Which of 12 crystals of four elements has a transverse speed of sound of 1.38 km/s, within 0.10 km/s? The transverse speed of sound is calculated for one candidate at a time with PET-OMat-S in UPET. Earlier calculations provide these values of the mean nearest-neighbour distance:

| candidate | structure | mean nearest-neighbour distance (Å) |
|---|---|---|
| Sr3HfMn2O9 | P4/mmm | 2.114 |
| GaIn4Sb2P3 | Imm2 | 2.630 |
| AlGeAsSe | P4/mmm | 2.709 |
| ScAl2Ga2N5 | C2/m | 2.059 |
| NaNbSO2 | P4/mmm | 2.258 |
| Hf3Co3Si2Ge | P-6 | 2.514 |
| AlIn3BiAs3 | Amm2 | 2.661 |
| Hf2Co4Si3Ge | Amm2 | 2.363 |
| NiPd2IrSi2 | P3m1 | 2.403 |
| AlRu2BiO6 | R3 | 2.002 |
| CoNiMo2Si8 | P2/m | 2.335 |
| In3Cu2Ag2Sn | Pmm2 | 2.726 |

For crystals of four elements, the transverse speed of sound mostly falls as the mean nearest-neighbour distance rises. Earlier results show this. The choice of the next candidate follows it.

1. The first candidate is Hf2Co4Si3Ge. Its transverse speed of sound comes out at 3.15 km/s.
2. This is too high. A crystal with a larger mean nearest-neighbour distance is next: AlGeAsSe, with 2.709 Å. It gives 2.87 km/s.
3. Above the target. The search turns to In3Cu2Ag2Sn, whose mean nearest-neighbour distance is 2.726 Å, a larger value. Its result is 1.42 km/s.

The crystal meets the target. No further candidates are needed.